This memo records a search for the strain along [001] under uniaxial stress at which TiTaO4 (Cmmm) has a maximum atomic spin moment of 0.21 μB, within 0.01 μB, using PBEsol in VASP 6.6.1. Only the settings -1.2, 0, +1.2 and +2.4 % can be run.

At 0 %, the first result is 0.39 μB. This is above the target. One run does not show which direction to go, so a second run is made at +1.2 %. It gives 0.45 μB. Wrong direction. Next: -1.2 %, on the opposite side. Result: 0.20 μB. This is within tolerance of the target, and the search ends. By interpolation between the runs, exactly 0.21 μB corresponds to about -1.14 %.